Among 14 films with (11-20) faces, we looked for an ionisation energy of 6.245 eV to within 0.070 eV, calculating one candidate at a time with PBEsol in VASP 6.6.1.

Each candidate's band gap had been calculated earlier. These values are given below.

```
candidate           crystal structure                   film  band gap (eV)
MgZnHgS3(11-20)                  P3m1                  6.0 Å          1.965
Cd5TeSeS3(11-20)                  R3m                  4.2 Å          2.040
ZnTe(11-20)                  wurtzite                 12.8 Å          1.831
Y2ScAlO6(11-20)                     –  8 Å, O at the surface          3.695
KScO2(11-20)                     R-3m                  9.6 Å          2.733
In5SbAs3P(11-20)                  R3m                  8.7 Å          0.865
ScInSe3(11-20)               P6_3/mmc                  6.5 Å          0.769
Ga3AlAs4(11-20)                   R3m                  4.0 Å          1.591
KSbO3(11-20)                      R-3                  5.4 Å          2.467
GaInSb2(11-20)                   P3m1                  4.4 Å          1.256
Li2Ag2BrCl3(11-20)                R3m                  3.8 Å          3.047
ZnCdSeS(11-20)                   P3m1                  6.1 Å          2.113
HgZnTe2(11-20)                   P3m1                  8.9 Å          1.300
TaSi2C3(11-20)                   P3m1                  6.3 Å          0.217
```

Earlier results for films with (11-20) faces showed that those with a larger band gap mostly have a higher ionisation energy. This guided the choice of candidates. A first calculation for ZnCdSeS(11-20) gave 5.981 eV. The value was below the target. We moved to a larger band gap and took KSbO3(11-20) (2.467 eV), which gave 6.210 eV. It was within the tolerance, so this crystal was the one sought and the search stopped.